Biaxial strain in its plane and the minimum direct gap of HfSeS (single layer): locating a target value

We want the minimum direct gap of HfSeS (single layer) to be 0.48 eV, within 0.02 eV. The question is which biaxial strain in its plane gives this. Calculations with PBEsol in VASP answer it. The runs can be done at -1, 0, +1 and +2 %. No other settings are possible.

At 0 %, the first calculation gives 0.62 eV. Too high. With one point we cannot tell which way to move. So we try +2 %. The result is 0.88 eV. A straight line through the last two runs reaches the target at about −1.1 %. The nearest setting available is −1 %. It gives 0.48 eV. The result lies within the tolerance. We are done after three runs.